For WMoSi4 (Cmme), we search for the biaxial strain in the (010) plane that gives a strain normal to the plane of -0.63 %, with a tolerance of 0.08 %. The calculations use PBEsol in GPAW. The settings we are able to run are -2, -1, +1 and +2 %, and no others.

Starting at -2 %, we obtain 0.83 %. It helps to remember that a crystal that is stretched in a plane usually gets thinner across it. Our value is too high, so -1 % is the next setting on the right side, and it gives 0.39 %. A straight line through the last two runs reaches the target at about +1.3 %. The nearest setting available is +1 %, which gives -0.35 %. A linear estimate from the last two runs points to about +1.8 %. We take +2 %, the closest available setting, and get -0.68 %. That falls within the tolerance, so the search is finished.

The table below lists every run described above, in the order in which it was made.

```
strain (%)  normal strain (%)
-2                       0.83
-1                       0.39
1                       -0.35
2                       -0.68
```